# Screening films that contain tantalum for a target electron affinity

In this example we search 8 films that contain tantalum for one with an electron affinity of 3.808 eV, within 0.060 eV. Each candidate's electron affinity is calculated in turn with LDA in VASP.

The table below lists the mean nearest-neighbour distance of each candidate, taken from earlier calculations.

```
candidate	crystal structure	film	mean nearest-neighbour distance (Å)
Ta2O5(001)	C2/m	3.4 Å	1.937
ScTaO4(001)	P2/c	5.1 Å	1.890
TaAlO4(100)	I-4m2	3.8 Å	1.845
TaC(110)	zinc blende	6.7 Å	2.013
TaSeN(010)	P2_1/c	5.7 Å	2.134
TaNO(001)	P2_1/c	5.1 Å	1.932
TaNbO5(100)	Pmn2_1	5.7 Å	1.869
Li2TaNbN4(010)	C2/m	6.1 Å	1.948
```

For films that contain tantalum, earlier results suggest that the electron affinity is mostly larger where the mean nearest-neighbour distance is larger. This is our guide in choosing the next candidate.

1. The first candidate is Ta2O5(001). Its electron affinity comes out as 4.687 eV.
2. Too high. Following the rule of thumb, we move to a smaller mean nearest-neighbour distance and try TaAlO4(100) (1.845 Å), which gives 3.847 eV.

That falls within the tolerance, so the search among the crystals is complete.